### Mean nearest-neighbour distance of Ga2In2SbAs3 (Pm) as a function of biaxial strain in the (001) plane

This section finds the biaxial strain in the (001) plane giving Ga2In2SbAs3 (Pm) a mean nearest-neighbour distance of 2.5539 Å, within 0.0010 Å, using PBEsol calculations in SIESTA 5.4.2. No runs are provided outside the set 0, +1, +2 and +3 %.

A first calculation at +2 % gives 2.5603 Å.

Value so far: too high. Physically, stretching a crystal usually moves its atoms apart. The search therefore moves to +1 %, with the result 2.5533 Å. The result matches 2.5539 Å within the tolerance. The search ends after two runs.